In this part I wanted to find out at which biaxial strain in the (0001) plane the density of Ba2SO (R-3m) reaches 5.287 g/cm³, within 0.008 g/cm³. To answer this I ran calculations with LDA in Quantum ESPRESSO 7.5. Runs were possible only at -1, 0, +1 and +2 %, so I had to choose from these values.

The first calculation was at 0 %, and the result was 5.342 g/cm³. Because stretching a crystal usually lowers its density, and my value was too high, I tried +1 % next and obtained 5.288 g/cm³. The result is within the tolerance, which ended the search after two runs.